The question addressed here is at which biaxial strain in the (001) plane the mean nearest-neighbour distance of W2Mo (Cmme) reaches 2.731 Å, within 0.001 Å, and calculations with LAMMPS at the EAM level are used to answer it. It should be kept in mind that the available settings are limited to 0, +1.2, +2.4 and +3.6 %.

The search begins at +3.6 %, where the result is 2.717 Å. A value that is too low at the very end of the range leaves only the settings on one side to be tried, and the search accordingly moved to +1.2 %, where the result was 2.730 Å. Since this meets the target of 2.731 Å within the tolerance, the search ended here, having required two runs in all.